Wanted is the biaxial strain in the plane normal to [001] at which the band gap of GaSe (P6_3/mmc) comes to 0.77 eV, give or take 0.02 eV. The answer comes from calculations with PBE+D3(BJ) in the unnamed plane-wave code. Results can be obtained at -2.15, 0, +0.48 and +0.69 % only.

A first calculation at 0 % yields 0.87 eV. The value is above the target. With one point the direction is unknown. A second run at +0.69 % gives 0.71 eV. A linear estimate from the last two runs puts the target at about +0.43 %. The closest setting on offer is +0.48 %. It gives 0.76 eV. This is within the tolerance. The search ends.

Each run above appears in the table below. The rows follow the order of the runs.

```
strain (%),band gap (eV)
0,0.87
0.69,0.71
0.48,0.76
```